Finding the strain along [0001] under uniaxial stress at which CoPt (R-3m) has the wanted volume per atom

We want to find the strain along [0001] under uniaxial stress at which the volume per atom of CoPt (R-3m) comes to 13.560 Å³, to within 0.020 Å³, using SevenNet-0 calculations in SevenNet 0.13.0. The setup allows runs at -4.5, -3, -1.5 and 0 % only, and nothing in between.

The first run, at 0 %, gives 13.717 Å³. Our current value was too high. Physics helps here: stretching a crystal usually gives it more volume. That fixes the side of the next setting, -1.5 %, and the run there gave 13.616 Å³. A linear estimate from the two most recent runs gives about -2.3 %. The nearest available setting is -3 %, which yields 13.527 Å³. Settings -3 % and -1.5 % sit next to each other and their results enclose the target of 13.560 Å³. Neither is close enough to count. The nearer one is -3 %, which gave 13.527 Å³. Drawing a straight line between the two results, the target would be met at roughly -2.4 %.